Among 11 films with (110) faces, a crystal with a maximum atomic spin moment of 3.85 μB, within 0.10 μB, was sought. Candidates were calculated one after another with PBEsol in VASP 6.6.1. The crystal structures had been relaxed beforehand with PBE. Before the search, the density of states near the Fermi level of each candidate was known from earlier calculations. The values were these.

```
candidate,crystal structure,film,DOS within 0.2 eV of the Fermi level (states/eV per atom)
Ti2AlHg(110),–,"8 Å, Hg at the surface",1.19
Fe2CoAg(110),Pmmm,8.6 Å,1.07
MnNi2Ge(110),Heusler,8.2 Å,0.67
Fe3Co2(110),–,"10 Å, Co at the surface",0.96
FeCo(110),CsCl type,6.0 Å,0.77
MnNiSb(110),half-Heusler,10.4 Å,0.37
Ti2V3Fe5(110),–,"10 Å, Ti at the surface",0.95
ZrCrRu2(110),P4/mmm,8.9 Å,1.31
CoMoSi(110),half-Heusler,3.9 Å,1.13
Fe3Ru2(110),–,"10 Å, Ru at the surface",1.21
FeRu(110),CsCl type,10.5 Å,1.46
```

In earlier results for films with (110) faces, those with a higher density of states near the Fermi level had mostly shown a smaller maximum atomic spin moment. The candidates were selected on this basis.

Calculation began with ZrCrRu2(110), whose maximum atomic spin moment came out at 2.42 μB. The result fell short of the target, and Fe3Co2(110), whose density of states near the Fermi level was 0.96 states/eV per atom, was chosen for its lower density of states near the Fermi level. It gave 2.54 μB. This was too low, so a crystal with a lower density of states near the Fermi level came next: MnNi2Ge(110), with 0.67 states/eV per atom. It gave 3.86 μB. This was the crystal that had been looked for, and the search ended.